Exercise: at which pressure does the maximum zone-centre phonon frequency without LO shift of Ru (hcp) reach 217.6 cm⁻¹, within 2.0 cm⁻¹? We answer this with GFN1-xTB calculations in tblite 0.8.0. Consider only 0, 2, 4, 6 and 8 GPa, since runs at any other setting are not possible here.

We begin at 0 GPa and obtain 200.1 cm⁻¹. The first value is too low, and it was obtained at an end of the range. Only one direction is left. Setting 2 GPa gives 208.9 cm⁻¹. A straight line through the last two runs reaches the target at about 4.0 GPa. The nearest available setting is 4 GPa, which gives 216.9 cm⁻¹. Since this agrees with the target 217.6 cm⁻¹ within the tolerance, the search stops here.

All runs are tabulated below in the order performed.

| pressure (GPa) | max. phonon at Γ, no LO shift (cm⁻¹) |
|---|---|
| 0 | 200.1 |
| 2 | 208.9 |
| 4 | 216.9 |